## Finding the strain along [100] under uniaxial stress that gives ZnCd3S4 (Cm) a desired uniaxial stress

Suppose we need the uniaxial stress of ZnCd3S4 (Cm) to be 0.7 GPa, within 0.1 GPa. Calculations with PBEsol in GPAW tell us which strain along [100] under uniaxial stress achieves this. Calculations are available only at the following settings: -2.4, -1.2, +1.2 and +2.4 %.

Starting at -1.2 %, the result is -0.7 GPa. With the result too low, we can rely on a simple physical fact: more stretching needs more tensile stress. The setting that this suggests next is +2.4 %, and it gives 1.4 GPa. From a linear estimate based on the last two runs, the target should be reached near +1.2 %. The closest setting we can use is +1.2 %, and it yields 0.7 GPa. That is close enough to the target of 0.7 GPa, and the search stops.